Finding the pressure that gives MgZnO2 (P3m1) a chosen lattice parameter c

At which pressure does the lattice parameter c of MgZnO2 (P3m1) reach 5.0684 Å, within 0.0300 Å? This is answered by calculations with PBEsol in VASP. Calculations are available only at the following settings: 0, 4, 8 and 16 GPa.

The first run, at 16 GPa, gives 4.1498 Å.
The value so far is too low. Since pressure usually shortens the lattice parameters, the next run moves to 4 GPa, which gives 5.0637 Å.
This value satisfies the tolerance, so the protocol stops at this point.